Among 10 crystals with the Heusler structure, one with a longitudinal speed of sound of 4.183 km/s, within 0.090 km/s, is wanted. Calculations with LDA in VASP treat one candidate at a time.

Previous calculations supply the mean nearest-neighbour distance for all candidates. They are listed below.

| candidate | mean nearest-neighbour distance (Å) |
|---|---|
| NaLi2As | 2.7159 |
| ScInCu2 | 2.7056 |
| MnCo2Si | 2.3872 |
| LiIr2Si | 2.4856 |
| LiIn2Ir | 2.7699 |
| LiCo2Si | 2.3205 |
| MnCo2Ge | 2.4283 |
| TiInCu2 | 2.6412 |
| MnCrAl2 | 2.5310 |
| AlOs2Mo | 2.6315 |

Among crystals with the Heusler structure, a larger mean nearest-neighbour distance has in earlier results mostly gone together with a lower longitudinal speed of sound. The search draws on this tendency. For LiIr2Si, the first candidate, the calculation yields 5.552 km/s. The next candidate, TiInCu2, has a larger mean nearest-neighbour distance of 2.6412 Å, since the last result was too high. It gives 5.128 km/s. The value lies above the target. A larger mean nearest-neighbour distance is called for, and NaLi2As, at 2.7159 Å, gives 5.190 km/s. Contrary to the rule of thumb, NaLi2As takes the result further from the target. Other factors besides the mean nearest-neighbour distance must play a part. We go on. The next candidate, LiIn2Ir, has a larger mean nearest-neighbour distance of 2.7699 Å, since the last result was too high. It gives 4.140 km/s. The result falls within the tolerance around the target. This crystal is therefore the one looked for, found after four runs.